**Finding the thickness of a film with (001) faces that gives PtRu2 (Immm) a set work function**

Search over thickness of a film with (001) faces for PtRu2 (Immm): the work function should come to 4.246 eV within 0.005 eV. Calculations: PBE, VASP. The crystal structures had been relaxed with PBEsol before these calculations. Calculations can be done at 4.1, 8.2, 12.2 and 16.3 Å only.

Starting at 12.2 Å, the result is 4.299 eV. Too high. One run does not show which way to go, so a second run is made at 8.2 Å: 4.258 eV. Still short of the target. Going further, to 4.1 Å, gives 4.245 eV. That lies close enough to the target of 4.246 eV, and the search stops here after three runs.